# Search for a given band gap among crystals of space group Cmcm

The search looked for a band gap of 8.8 eV, within 0.2 eV, among 14 crystals of space group Cmcm. Each candidate was calculated in turn in GPAW at the PBE0@PBE level. The calculations used structures previously relaxed with r2SCAN. The mean atomic mass was already known for each candidate and is listed below.

\begin{tabular}{lr}
\hline
candidate & mean atomic mass (u) \\
\hline
MgSO4 & 20 \\
BiPSe4 & 93 \\
BiPS4 & 61 \\
BiPO4 & 51 \\
Ga2O3 & 37 \\
Y3NbO7 & 43 \\
CsNaCl2 & 57 \\
Ca4BiSbO & 72 \\
La3NbO7 & 57 \\
Al2SiO5 & 20 \\
Ca3Sn2O7 & 39 \\
CsYHgS3 & 86 \\
WO3 & 58 \\
Sn2Pb3O7 & 81 \\
\hline
\end{tabular}

In earlier results for crystals of space group Cmcm, those with a higher mean atomic mass tended to have a smaller band gap. Candidates were chosen with this in mind.

The calculation for BiPO4, the starting candidate, gave 5.9 eV.

A candidate with a lower mean atomic mass was needed because the result was too low. MgSO4, with 20 u, gave 8.7 eV.

The crystal therefore met the requirement, and the search stopped here.